It was to be found at which biaxial strain in the (100) plane the volume per atom of ZrTiSi2 (P2_1/m) comes to 16.455 Å³, within 0.040 Å³. For this, calculations were run with PBEsol in Quantum ESPRESSO. No runs can be made at settings other than 0, +1, +2 and +3 %.

A value of 15.966 Å³ was obtained from the first run, at 0 %. It is known that stretching a crystal usually gives it more volume. With the current value too low, the search was therefore moved to +2 %, where 16.442 Å³ was found. The tolerance is met by this value, so the search was concluded.